## Screening crystals of space group I4_1/amd by their band gap

We are looking for a crystal among 10 crystals of space group I4_1/amd whose band gap is 5.987 eV to within 0.200 eV. The band gap is calculated for one candidate after another, using TASK in GPAW. Before these calculations, the structures had been relaxed with another method, PBEsol.

The table below gives the known mean atomic mass of each candidate.

| candidate | mean atomic mass (u) |
|---|---|
| ZnCr2O4 | 33.3 |
| TiO2 | 26.6 |
| ZrO2 | 41.1 |
| YPO4 | 30.6 |
| CaHfN2 | 61.6 |
| MgHfN2 | 57.7 |
| SnO2 | 50.2 |
| HfZnN2 | 68.0 |
| GeO2 | 34.9 |
| SiO2 | 20.0 |

To choose among the candidates, we relied on a trend seen in earlier results for crystals of space group I4_1/amd: a higher mean atomic mass mostly goes with a smaller band gap.

The first candidate is MgHfN2, and its band gap comes out as 1.635 eV.

Since we are below the target, we look for a lower mean atomic mass. For TiO2 it is 26.6 u, and the result is 2.991 eV.

The result is below the target. Following the rule of thumb, we turn to a lower mean atomic mass and try SiO2 (20.0 u), which gives 8.579 eV.

At this point the search comes to an end. The rule and the results so far call for a mean atomic mass between 20.0 u and 26.6 u, but every candidate still untried lies outside that range. The closest value obtained was 8.579 eV, for SiO2.